# A crystal of specified band gap from crystals that contain selenium

HSE06@PBE calculations in GPAW 26.7.0, one candidate at a time, seek a band gap of 5.93 eV (within 0.03 eV) among 9 crystals that contain selenium. Geometries come from a prior relaxation with PBEsol.

The table gives the mean atomic mass, already known, for every candidate.

```
candidate             mean atomic mass (u)
Zn4Te2SeS (Amm2)                        78
Mg2Hg2SeS3 (P3m1)                       78
Pb4Te2SeS (C2/m)                       149
YTaSe4 (P2/c)                           98
CaSeO4 (P6_222)                         31
Cd4Pb2Te3Se3 (P3m1)                    124
ZrSe2 (Pca2_1)                          83
Cs3Bi7Se12 (Cm)                        128
MgZnCd4Te4Se2 (P3m1)                   101
```

Earlier results for crystals that contain selenium show that a higher mean atomic mass mostly goes with a smaller band gap. This guides the choice among the candidates. The search starts with YTaSe4, whose band gap comes out as 1.36 eV. To bring the value up, CaSeO4 with a lower mean atomic mass (31 u) is calculated next: 5.92 eV. The result is within the tolerance, and this crystal is the one sought.